We sought the pressure at which the lattice parameter a of Zr2Pb3O7 (I4/mmm) reaches 4.203 Å, within 0.006 Å, using MACE-MPA-0 calculations in MACE 0.3.16. Within this study, runs can be made at 0, 3, 6 and 12 GPa and at no other setting.

The first run, at 0 GPa, gives 4.214 Å.

At this stage the result was too high. It is known that pressure usually shortens the lattice parameters, so 3 GPa was chosen next, giving 4.184 Å.

The search ended without a match. Although the target of 4.203 Å falls between the results for 0 GPa and 3 GPa, which are adjacent settings, both lie outside the tolerance. Of the two, 0 GPa comes closest (4.214 Å). A straight line between them reaches the target at roughly 1.1 GPa.